## Matching a target density within a set of crystals that contain carbon

This page tracks a search through 11 crystals that contain carbon for a density of 7.3 g/cm³ within 0.3 g/cm³, with each candidate calculated separately in VASP 6.6.1 at the PBEsol level. Each candidate's mean atomic mass is known in advance, as shown in the following table.

| candidate | structure | mean atomic mass (u) |
|---|---|---|
| Ti8CN3 | C222 | 36.4 |
| HfSi3Ge2C2 | Amm2 | 54.0 |
| Ti4Al2PC | P-3m1 | 36.1 |
| TaNb2CN2 | P3m1 | 67.8 |
| V2CO | R-3m | 32.5 |
| Cs4CuIrC4 | P-3m1 | 83.5 |
| Zr2BC | P-3m1 | 51.3 |
| Al2Mo4CO | P-3m1 | 58.2 |
| NbC | P3m1 | 52.5 |
| HfTa4NbC6 | P3m1 | 88.9 |
| B3PC6N2 | P1 | 13.6 |

For crystals that contain carbon, earlier results suggest that the mean atomic mass and the density mostly rise together, so those with a higher mean atomic mass tend to have a higher density. This guides the choice. The first candidate is HfTa4NbC6, and its density comes out as 13.2 g/cm³. Because the result is too high, we choose Ti8CN3 next, whose mean atomic mass of 36.4 u is lower. Its value is 4.8 g/cm³. The linear estimate from the last two results is a mean atomic mass of about 52.0 u, so we take NbC, whose mean atomic mass of 52.5 u is nearest among those left. It gives 6.4 g/cm³. From a straight line through the previous two points, the target should correspond to a mean atomic mass near 61.6 u. Al2Mo4CO, with 58.2 u, is the closest candidate left and comes out at 7.5 g/cm³. Since the result agrees with the target value, 7.3 g/cm³, within the tolerance, this is the crystal we wanted.